The question here is which of 13 crystals of four elements has a bulk modulus of 202.00 GPa, within 7.00 GPa. The bulk modulus is calculated one candidate at a time with PET-OMat-S+D3(BJ) in UPET. Earlier calculations provide the volume per atom for every candidate, as summarised below.

\begin{tabular}{lrr}
\hline
candidate & structure & volume per atom (Å³) \\
\hline
Cd4TeSeS2 & Cm & 28.28 \\
BiSb3Te3Se3 & R3m & 29.48 \\
Sc6GaIn2N9 & P-31m & 11.38 \\
Al2InSbAs2 & Imm2 & 26.41 \\
GaIn2SbAs2 & Cm & 28.56 \\
SiGe3Sn2N8 & Pm & 13.26 \\
YAl2InN4 & P2/m & 10.81 \\
Bi3SbTe5S & Cm & 32.30 \\
Ga3In3SbP5 & P31m & 24.11 \\
Ag2BiPS4 & C2/m & 19.19 \\
Bi2Sb2Te3Se3 & Cm & 30.04 \\
AlB5As3N3 & C2 & 16.33 \\
SiGeSnN4 & Cm & 10.48 \\
\hline
\end{tabular}

In earlier results for crystals of four elements, crystals with a larger volume per atom were mostly found to have a lower bulk modulus. This is taken into account when selecting the next candidate. The first candidate is Bi2Sb2Te3Se3, and its bulk modulus comes out as 32.39 GPa. This is too low, so a crystal with a smaller volume per atom is next: SiGeSnN4, whose volume per atom is 10.48 Å³. It gives 220.42 GPa. A straight line through the last two results places the target at a volume per atom of about 12.40 Å³. The closest remaining candidate is SiGe3Sn2N8 (13.26 Å³), which gives 110.99 GPa. From a linear estimate through the last two results, the target lies near a volume per atom of 10.95 Å³. The closest remaining candidate is YAl2InN4, at 10.81 Å³, which gives 200.07 GPa. It matches the target of 202.00 GPa within the tolerance, and the search stops after four runs.